For HfN (rock salt), the pressure was sought at which the density equals 14.92 g/cm³, within 0.04 g/cm³. The answer was obtained from PBEsol calculations in the unnamed plane-wave code. No runs can be made at settings other than 0, 5, 10 and 20 GPa.

The first run, at 0 GPa, gave 14.02 g/cm³. So far the value is too low. The next setting, 5 GPa, was picked on the side indicated by the fact that pressure raises the density, and it gave 14.26 g/cm³. By a linear estimate through the last two runs, about 18.7 GPa would be needed. At 20 GPa, the nearest setting available, 14.91 g/cm³ was obtained. This lies within the tolerance, and the search was stopped after three runs.